For PtSe2 (CdI2 type), the biaxial strain in the plane normal to [001] is sought at which the shortest interatomic distance equals 2.517 Å to within 0.001 Å. Each run uses PBE+D3(BJ) in the unnamed code. The available settings are limited to -3, -2.5, -2, -1.5, -1, -0.5, 0, +0.5, +1, +1.5, +2, +2.5 and +3 %.

At +1 %, the first run yields 2.535 Å.

Given that stretching a crystal usually moves its atoms apart and that the present value is too high, the next run uses -0.5 %. Its result is 2.522 Å.

From a linear estimate through the last two points, the target lies at about -1.08 %. The run at the nearest available setting, -1 %, gives 2.518 Å.

With this result inside the tolerance, the search is complete after three runs.